Which of 13 point defects in crystals that contain nitrogen has a defect formation energy of 3.68 eV, within 0.20 eV? This is answered by calculating the defect formation energy of one candidate at a time, with PET-OMAD-S in UPET. The following table collects the outward shift of the neighbours of the candidates, as found in earlier calculations.

```
candidate	crystal structure	defect	mean outward shift of neighbours (Å)
TaNb3N4	Pmm2	Nb vacancy (site 1 of 3), cell of 31 atoms	0.062
Nb5CN4	I4/m	Nb vacancy (next to 2 C and 4 N), cell of 29 atoms	-0.005
Zr2HfCN2	P3m1	Hf-on-Zr antisite (next to 6 N), cell of 24 atoms	-0.031
AlGaAsN	P3m1	Ga-on-Al antisite, cell of 36 atoms	0.002
ZrTiN2	Pmmn	Ti vacancy, cell of 31 atoms	0.075
TiNbCN	C2/m	N vacancy (next to 2 Nb and 4 Ti), cell of 31 atoms	0.061
B4AsN3	Pmm2	N vacancy (site 1 of 2), cell of 31 atoms	0.094
Si2GeN4	R3m	N vacancy (site 3 of 4), cell of 27 atoms	0.030
Al4PN3	P-43m	N-on-P antisite, cell of 64 atoms	-0.272
CuRh2N2Cl2	R3m	Rh-on-Cu antisite (3-fold site), cell of 28 atoms	0.017
Zr2Hf3N5	Immm	Zr-on-Hf antisite (site 2 of 2), cell of 30 atoms	0.038
ZrHfN2	P-6m2	Zr vacancy, cell of 35 atoms	0.100
Hf3TiN4	I4/mmm	Hf vacancy (site 1 of 2), cell of 31 atoms	0.042
```

Among point defects in crystals that contain nitrogen, earlier results suggest that a larger outward shift of the neighbours mostly goes with a higher defect formation energy. The search uses this to choose the next candidate. First, the Ga-on-Al antisite in AlGaAsN is calculated. Its defect formation energy is 0.62 eV. Too low, so the next choice is the Zr vacancy in ZrHfN2, whose outward shift of the neighbours is larger (0.100 Å). The result is 4.63 eV. A linear estimate from the last two results places the target near an outward shift of the neighbours of 0.077 Å. The closest remaining candidate is the Ti vacancy in ZrTiN2, at 0.075 Å. It gives 3.66 eV. At 3.66 eV, the value for the Ti vacancy in ZrTiN2 is close enough to 3.68 eV, and the search stops after three runs.